The question addressed is at which share of Br replaced by Cl the lattice parameter a of BiBr3 (single layer) comes to 7.07 Å, within 0.01 Å. It is answered with PET-OMAD-S calculations in UPET. Runs are possible only at the following settings: 0, 16.7, 50, 83.3 and 100 %.

A first run is made at 16.7 % and gives 7.14 Å. The value exceeds the target. Since the direction is not known from a single run, a second run is made at 83.3 %, giving 7.06 Å. The result is close enough to 7.07 Å, so the search is ended. In total, two runs were made.